Selecting from crystals of space group P2/m by Young's modulus

Which of 10 crystals of space group P2/m has a Young's modulus of 71 GPa, to within 2 GPa? Each candidate is calculated in turn with PBE+D3(BJ) in the unnamed code.

The mean nearest-neighbour distance of each candidate, known from earlier calculations, is listed below.

| candidate | mean nearest-neighbour distance (Å) |
|---|---|
| ZrHfSe4 | 2.6717 |
| ZrSnSe4 | 2.6967 |
| PtSnS4 | 2.4299 |
| TaSnSe4 | 2.6192 |
| TaAsBr8 | 2.5185 |
| BiSbTe3 | 3.0520 |
| HfSnSe2S2 | 2.6124 |
| TiPtS4 | 2.4078 |
| CaCdBr4 | 2.8232 |
| HfPtS4 | 2.4446 |

Among crystals of space group P2/m, a larger mean nearest-neighbour distance has mostly gone with a lower Young's modulus in earlier results. The search uses this to pick the next candidate.

The first candidate is TaSnSe4, with a Young's modulus of 56 GPa. As the result is too low, the search moves to a smaller mean nearest-neighbour distance, choosing HfPtS4 (2.4446 Å). This gives 62 GPa. The result falls short of the target, so a crystal with a smaller mean nearest-neighbour distance is needed. TiPtS4, with 2.4078 Å, gives 71 GPa. This is the crystal being sought, so the search ends here.